### Screening films that contain selenium for a given electron affinity

We now ask which of 9 films that contain selenium has an electron affinity of 3.3 eV, within 0.1 eV. The electron affinity is calculated with TPSS in VASP, one candidate at a time. We take the crystal structures as relaxed earlier with PBE.

Before starting, it helps to recall the band gap of the candidates, known from earlier calculations:

| candidate | crystal structure | film | band gap (eV) |
|---|---|---|---|
| Mg5TeSe3S(100) | Imm2 | 8.6 Å | 2.2 |
| Zr3Ti3Se4O8(001) | – | 8 Å, Se at the surface | 1.1 |
| Zn2TeSe(11-20) | P3m1 | 8.4 Å | 2.0 |
| ZnCd2Se3(100) | I-4m2 | 4.3 Å | 2.1 |
| Sb4Te3Se3(010) | C2/m | 8.3 Å | 1.1 |
| Li3PSe4(100) | I-42m | 14.9 Å | 1.5 |
| Cd5TeSe4(100) | I-4m2 | 4.5 Å | 1.8 |
| HgSe(110) | zinc blende | 11.1 Å | 0.4 |
| Pb2TeSe(11-20) | R-3m | 9.0 Å | 1.1 |

Earlier results for films that contain selenium show that those with a larger band gap mostly have a smaller electron affinity. We use this to guide the choice of candidates.

For Sb4Te3Se3(010), the first crystal we calculate, the electron affinity is 3.9 eV.

We are above the target, and a crystal with a larger band gap comes next: Cd5TeSe4(100), at 1.8 eV. Its result is 3.7 eV.

The result is above the target. We therefore choose a candidate with a larger band gap, namely Mg5TeSe3S(100) at 2.2 eV, and obtain 3.3 eV.

This is close enough to the target, so we have found the crystal in question.